The question here is at which biaxial strain in its plane the ionisation energy of ScAlCl6 (single layer) reaches 8.42 eV, within 0.01 eV. I answered it with SCAN calculations in VASP. Only a fixed set of settings could be run, namely 0, +0.75, +1.5 and +3 %.

The first run, at +1.5 %, gave 8.49 eV. Too high a value and no indication of direction led to a second run, at +0.75 %, which yielded 8.46 eV. According to a linear estimate, the target lies at about -0.25 %. The run at 0 %, as close to this as the settings allow, gave 8.43 eV. The result meets the target of 8.42 eV within the tolerance, which ended the search after three runs.